**Solution: choosing among films with (110) faces that contain phosphorus by electron affinity**

Using PBE0@PBE in GPAW, we calculate the electron affinity of 10 films with (110) faces that contain phosphorus one by one until we find an electron affinity of 3.574 eV within 0.060 eV. We did not relax the structures again, since they had already been relaxed with PBEsol. The table below lists the band gap for each candidate, taken from earlier calculations.

```
candidate,crystal structure,film,band gap (eV)
In2PN(110),–,"8 Å, N at the surface",0.84
In2AsP(110),–,"8 Å, As at the surface",2.44
ZnSnP2(110),I-42d,6.0 Å,1.31
Ga5As2P3(110),–,"10 Å, As at the surface",2.05
InP(110),zinc blende,14.5 Å,2.31
ZnGeP2(110),I-42d,5.8 Å,1.42
AlGaInSb2P(110),C222_1,11.5 Å,1.94
GaP(110),–,"10 Å, P at the surface",2.22
GaInP2(110),Pmn2_1,3.6 Å,1.49
AlP(110),zinc blende,13.6 Å,2.36
```

What we know from films with (110) faces that contain phosphorus is that a larger band gap tends to come with a smaller electron affinity. The choice of candidates follows from this.

We start with Ga5As2P3(110) and obtain 3.701 eV. The value exceeds the target, so GaP(110), with a larger band gap of 2.22 eV, comes next and gives 3.872 eV. Against the expected trend, GaP(110) takes us further from the target. The band gap alone does not decide the outcome, and we go on. Since the result is too high, we turn to In2AsP(110), which has a larger band gap (2.44 eV). It gives 3.208 eV. Drawing a straight line through the last two results, we expect the target at a band gap of roughly 2.32 eV. We take InP(110) (2.31 eV) and obtain 3.595 eV. This is the crystal that meets the target of 3.574 eV, so the search is complete.